For Ti2TaAl3 (Pmmm), the biaxial strain in the (100) plane is changed until the density comes to 5.74 g/cm³, within 0.01 g/cm³. Method: PBE. Program: SIESTA. Runs are available only at 0, +1, +2 and +3 %.

First run: 0 %, giving 6.00 g/cm³. So far the value is too high. The search moves to +2 % because stretching a crystal usually lowers its density. Result: 5.83 g/cm³.

A straight line through the last two runs reaches the target at about +3.1 %. The nearest setting available is +3 %. It gives 5.74 g/cm³. That is close enough to 5.74 g/cm³. Search done after three runs.

Each run from the text above is listed here in the order it was done.

| strain (%) | density (g/cm³) |
|---|---|
| 0 | 6.00 |
| 2 | 5.83 |
| 3 | 5.74 |